Which of the crystals that contain mercury has the wanted mean nearest-neighbour distance

This record follows a search through 13 crystals that contain mercury for a mean nearest-neighbour distance of 3.0048 Å, within 0.0300 Å. Each candidate is calculated in turn with PBEsol, using VASP.

The table below gives the mean atomic mass of every candidate, which is known beforehand.

```
candidate      structure  mean atomic mass (u)
Mg2ZnHgS4             Cm                 55.35
Hg4TeSe3            Cmmm                145.86
Hg4Te2SeS             P1                146.07
ZnCd2HgSe2S2        Aem2                 89.11
HgSn3           P6_3/mmc                139.18
Ba2CoHgO4         P4/mmm                 74.77
Hg3Se2           P-42_1m                151.94
Zn2HgO3               R3                 63.22
HgAs2             I4_122                116.81
CuHg3         Cu3Au type                166.33
Cd3Hg5S8            P3m1                 99.79
CdHg2SeS2         Cmc2_1                109.45
Cd4HgTe5            P3m1                128.82
```

The choice is guided by what earlier results show for crystals that contain mercury: where the mean atomic mass is higher, the mean nearest-neighbour distance is mostly larger as well. Starting with CdHg2SeS2, we obtain 2.5532 Å. Too low. Moving to a higher mean atomic mass, the search takes Hg3Se2, at 151.94 u, which returns 2.7124 Å. The value lies below the target. The next candidate, CuHg3, has a higher mean atomic mass of 166.33 u and yields 3.0055 Å. So this is the crystal that was looked for, and no further candidates need to be checked.